# The density of states near the Fermi level across single layers and the search for a target value

Among 12 single layers, we look for a density of states near the Fermi level of 0.749 states/eV per atom, allowing a tolerance of 0.030 states/eV per atom. The density of states near the Fermi level is computed with PW91 in GPAW 26.7.0, one candidate at a time. As a starting point, the table below gives the mean nearest-neighbour distance of each candidate, taken from earlier calculations.

```
candidate  mean nearest-neighbour distance (Å)
TaWSe4                                  2.5809
NbSO                                    2.2220
V2Te3S                                  2.5309
NbTeO                                   2.3470
VWSe4                                   2.5206
Ti2Te3S                                 2.6072
NiSBr                                   2.3069
SnTeSe                                  2.8946
HfBiCl                                  2.7944
ReSeS                                   2.4499
NbSeO                                   2.2688
NbWSe4                                  2.5791
```

Earlier results for single layers show a tendency for the density of states near the Fermi level to be lower when the mean nearest-neighbour distance is larger. This is used to guide the selection. The search begins with TaWSe4. Its density of states near the Fermi level is 0.570 states/eV per atom. With the result below the target, we continue with ReSeS, whose mean nearest-neighbour distance is smaller at 2.4499 Å. It gives 0.752 states/eV per atom. This crystal matches the target of 0.749 states/eV per atom within the tolerance and is the one that was looked for.